The search covers 11 crystals of space group C2/m, looking for one with a minimum direct gap of 0.70 eV, within 0.03 eV. Each candidate is calculated separately with LDA in CP2K. Earlier calculations give the volume per atom of each candidate, as listed below.

\begin{tabular}{lr}
\hline
candidate & volume per atom (Å³) \\
\hline
Y2ScInN4 & 12.763 \\
AlIn3Cu4O8 & 12.510 \\
Y2ScAl2N5 & 11.434 \\
Cd3SiGe2N6 & 10.418 \\
Si5Ge & 19.885 \\
Ga3Te2Se & 27.669 \\
GaIn3Cu4O8 & 12.767 \\
Ge3PbO8 & 10.006 \\
BiS2 & 22.872 \\
Mg5ZnO6 & 9.281 \\
Si4Sn & 21.852 \\
\hline
\end{tabular}

Among crystals of space group C2/m, a larger volume per atom has mostly gone with a smaller minimum direct gap in earlier results, and the search uses this to pick candidates.

The search starts with Ge3PbO8, whose minimum direct gap turns out to be 0.76 eV.

The result is too high. Aiming lower, we pick a candidate with a larger volume per atom, namely Cd3SiGe2N6 with 10.418 Å³, and obtain 1.33 eV.

Here the rule of thumb fails: Cd3SiGe2N6 takes the result away from the target. Clearly the volume per atom is not the whole story, and the search goes on. Since the result is too high, the search turns to GaIn3Cu4O8, whose volume per atom is larger at 12.767 Å³. Its result is 0.53 eV.

A straight-line estimate from the last two runs calls for a volume per atom of around 12.268 Å³. Next comes AlIn3Cu4O8, the nearest remaining candidate at 12.510 Å³, which gives 0.71 eV.

This is the crystal the search was looking for, found after four runs.